For AlSb (zinc blende), runs with PBE in Quantum ESPRESSO search for the strain along [110] under uniaxial stress that brings the volume per atom to 30.186 Å³, within 0.020 Å³. Runs are possible only at -1.5, -0.75, 0, +0.75 and +1.5 %.

A first calculation at +1.5 % returns 30.306 Å³.

So far the result is too high. Because stretching a crystal usually gives it more volume, the search turns to 0 %. The run there gives 30.137 Å³.

A straight line through the last two runs reaches the target at about +0.43 %. The nearest available setting, +0.75 %, gives 30.220 Å³.

Neither 0 % nor +0.75 % hits the target of 30.186 Å³ within the tolerance, although the two neighbouring settings bracket it. With 30.220 Å³, +0.75 % comes closest. On a straight line between their results, the target falls at about +0.44 %.

All runs described above are listed below in the order in which they were made.

```
strain (%)	volume per atom (Å³)
1.5	30.306
0	30.137
0.75	30.220
```